Solution sheet: transverse speed of sound of crystals of space group P3m1 that contain palladium

Among 11 crystals of space group P3m1 that contain palladium, which one has a transverse speed of sound of 3.09 km/s, within 0.07 km/s? Calculations with PET-OMat-S in UPET 0.3.1 check one candidate at a time. Earlier calculations give the volume per atom of each candidate. The table lists them.

| candidate | volume per atom (Å³) |
|---|---|
| Co10NiPd | 11.3 |
| In2AuPd2 | 20.0 |
| Co2Ni3Pd | 11.7 |
| NiPd2PtSi2 | 14.6 |
| NiPd2IrSi2 | 14.4 |
| NiPdGe | 14.1 |
| InCoAgPd | 16.7 |
| InPdSn | 22.2 |
| NiPd2WSi2 | 13.7 |
| CoCuPdSn | 16.7 |
| CoPdPt | 14.2 |

For crystals of space group P3m1 that contain palladium, those with a larger volume per atom mostly have a lower transverse speed of sound. This guides the choice.

Start with In2AuPd2. The result is 1.43 km/s.

The result is below the target. We pick a crystal with a smaller volume per atom. This is Co2Ni3Pd, at 11.7 Å³. It gives 3.07 km/s.

This is the crystal we were looking for.